The study searches 9 crystals of space group Pm-3m for one with a Young's modulus of 207.9 GPa, within 6.0 GPa. We compute the Young's modulus for one candidate after another, using r2SCAN in GPAW 26.7.0. From earlier calculations, the formation energy of each candidate is known:

\begin{tabular}{lr}
\hline
candidate & formation energy (eV/atom) \\
\hline
SrB6 & -0.52 \\
Ca3SnSe4 & -1.84 \\
Y3TlC & -0.70 \\
Ca3MgSe4 & -2.06 \\
Sc3MnS4 & -1.87 \\
Ca3AsI3 & -1.78 \\
Lu3TlC & -0.69 \\
Ca3AsCl3 & -2.31 \\
CaSn3Se4 & -0.88 \\
\hline
\end{tabular}

The search draws on earlier results for crystals of space group Pm-3m, in which the Young's modulus is mostly higher where the formation energy is higher. We begin with CaSn3Se4, which gives 76.0 GPa. Since the value lies below the target, we choose a higher formation energy and calculate SrB6 (-0.52 eV/atom), which gives 284.9 GPa. A linear estimate from the last two results suggests a formation energy of about -0.65 eV/atom. Among those left, Lu3TlC is closest with -0.69 eV/atom. Its result is 192.5 GPa. The screening stops at this point. For the target of 207.9 GPa, the results so far and the guiding rule call for a formation energy between -0.69 eV/atom and -0.52 eV/atom. None of the candidates still untried lies in that interval. Of the crystals computed, Lu3TlC comes closest, with 192.5 GPa.